Calculations with PBE+D3(BJ) in VASP serve to establish the strain along [11-20] under uniaxial stress at which Ga4TeSe2S (R3m) attains a band gap of 0.32 eV, within 0.01 eV. The available runs are restricted to the settings -2.25, -1.5, -0.75 and 0 %.

The search starts at 0 %, where the result is 0.38 eV.

Because the initial run was made at the extreme setting and its value was too high, the search could continue in one direction only. At -0.75 % the value is 0.32 eV. This lies within the tolerance, and the search is complete after two runs.